At which pressure does the lattice parameter a of CaCdHg6S8 (P-42m) come to 5.777 Å, within 0.010 Å? This question is answered here with PBE calculations in VASP. Only the settings 0, 2, 4 and 8 GPa were available for the runs.

I started with a run at 0 GPa, which gives 6.027 Å. It is known that pressure usually shortens the lattice parameters. As the current value was too high, this pointed towards 4 GPa, and that run returned 5.887 Å.

According to a straight line through the last two points, the target lies at about 7.1 GPa. The nearest setting that can be used is 8 GPa, which gives 5.778 Å. That is within the tolerance, so this run concluded the search.